Screening films with (11-20) faces for a given net spin moment per atom

I search 10 films with (11-20) faces for a net spin moment per atom of 0.6 μB ± 0.1 μB, calculating one candidate after another with LDA in the unnamed plane-wave code.

Known mean nearest-neighbour distances from earlier calculations, one per candidate:

```
candidate         crystal structure                    film  mean nearest-neighbour distance (Å)
TiAlO3(11-20)                   R3c                   9.8 Å                                 1.85
CoPt(11-20)                       –  8 Å, Co at the surface                                 2.48
MnMoN2(11-20)              P6_3/mmc                   4.2 Å                                 1.93
NaFeO2(11-20)                  R-3m                   5.7 Å                                 1.95
FeCo2Pt3(11-20)                   –  8 Å, Fe at the surface                                 2.51
CaMn2AsP(11-20)                P3m1                   7.5 Å                                 2.34
Fe3CoNiPt(11-20)               P3m1                   7.9 Å                                 2.35
Co2NiPt3(11-20)                   –  8 Å, Ni at the surface                                 2.51
Co2Pt3Ir(11-20)                   –  8 Å, Ir at the surface                                 2.53
CdNiO2(11-20)                  P3m1                   4.9 Å                                 1.89
```

Among films with (11-20) faces, a larger mean nearest-neighbour distance has mostly gone with a larger net spin moment per atom in earlier results. This guides which candidate I try next.

The first candidate is Co2NiPt3(11-20), and its net spin moment per atom comes out as 0.9 μB. Above the target, so the next candidate should have a smaller mean nearest-neighbour distance. Fe3CoNiPt(11-20), at 2.35 Å, gives 1.8 μB. Against the rule of thumb, Fe3CoNiPt(11-20) moved the value away from the target. The mean nearest-neighbour distance does not decide everything. Since the value lies above the target, the search picks TiAlO3(11-20), whose mean nearest-neighbour distance of 1.85 Å is smaller. It gives 0.2 μB. From a straight line through the two latest results, the target lies near a mean nearest-neighbour distance of 1.98 Å. NaFeO2(11-20), with 1.95 Å, is closest and gives 0.5 μB. This crystal fits the requirement. Search complete.